Let us ask at what biaxial strain in the (001) plane the in-plane stress of GeSn (zinc blende) equals -2.2 GPa, allowing a tolerance of 0.2 GPa. The answer comes from calculations with GFN1-xTB, made in tblite 0.8.0. We are restricted to the settings -3, -1.5, +1.5 and +3 %, since these are the only ones for which calculations can be run.

We begin at +3 % and obtain 2.0 GPa. The value so far is too high. Since more stretching needs more tensile stress, the next setting lies on the side that corrects this, and it is +1.5 %. It gives 1.0 GPa. The last two runs, joined by a straight line, point to roughly -3.3 %. At -3 %, the nearest available setting, the result is -2.2 GPa. This is close enough to the target, and no further run is needed.

It is useful to see the whole sequence at once, and the table below gives each run in the order in which it was made.

```json
[
  {"strain (%)": 3, "in-plane stress (GPa)": 2.0},
  {"strain (%)": 1.5, "in-plane stress (GPa)": 1.0},
  {"strain (%)": -3, "in-plane stress (GPa)": -2.2}
]
```